Here is a search problem. For ZnH2O2 (P-3m1), at which number of layers does the electron affinity come to 0.970 eV within 0.008 eV? The runs use r2SCAN+D3(BJ) in the unnamed code. Keep in mind that results can be obtained for 1, 2, 3 and 4 layers only, so those are the settings we can check.

At 4 layers, the first calculation gives 0.948 eV. We began at one end of the range and got a value below the target. The search can only continue in one direction now. Trying 3 layers gives 0.968 eV. We are within the tolerance now, and the search stops.